In this protocol the share of Ge replaced by Sn is varied until the volume per atom of SiGe3O8 (C2), calculated with SevenNet-0 in SevenNet, matches 17.9 Å³ within 0.1 Å³. Only the settings 0, 33.3, 66.7 and 100 % are admissible in the runs, which means that the search proceeds over these values alone.

The search opens with a run at 0 %, which gives 15.6 Å³. With the first run placed at the outermost setting and its result below the target, every remaining candidate lies on one side. The next step is 66.7 %, and it gives 17.7 Å³. The last step went in the right direction but not far enough, so we continue further to 100 %, which gives 18.0 Å³. That is close enough to the target, so the search stops at this point, having taken three runs.